At which strain along [100] under uniaxial stress does the effective hole mass of Si2GeSnO8 (C2) reach 3.548 mₑ, within 0.005 mₑ? We answer this with calculations using PBE in GPAW 26.7.0. Runs are available at -2, 0, +1 and +2 % and at no other settings.

To begin, we try 0 %. The result is 3.498 mₑ. We are below the target, so we need a second point to see the trend. At +1 % we get 3.493 mₑ. That was the wrong direction. Turning around, we try -2 % and get 3.546 mₑ. That result is close enough to 3.548 mₑ, and we can stop.